**Screening crystals of space group R-3c for a target volume per atom**

This search covers 11 crystals of space group R-3c. The target is a volume per atom of 14.0 Å³, within 1.0 Å³. SevenNet-0 calculations in SevenNet are run for one candidate at a time. For every candidate, the mean atomic mass is known in advance. It is listed below.

```
candidate  mean atomic mass (u)
ScInO3                     41.6
LaYO3                      55.2
Ba4HfO6                    74.9
Cs6Cl4O                    86.8
FeBO3                      22.9
Ag3BO3                     54.6
Cs6Br4O                   103.0
YBO3                       29.5
Cs6I4O                    120.1
Ni3B                       46.7
LaScO3                     46.4
```

The choice of candidates follows a trend seen in earlier results for crystals of space group R-3c. In these, a higher mean atomic mass usually comes with a larger volume per atom.

The calculation for Ba4HfO6 comes first. It yields 19.0 Å³. The result exceeds the target. So we choose LaYO3, whose mean atomic mass is lower at 55.2 u. Its result is 15.8 Å³. A straight line through the last two results puts the target at a mean atomic mass of about 44.1 u. Of the crystals left, LaScO3 comes nearest with 46.4 u, and it gives 13.6 Å³. This crystal meets the requirement. The search ends after three runs.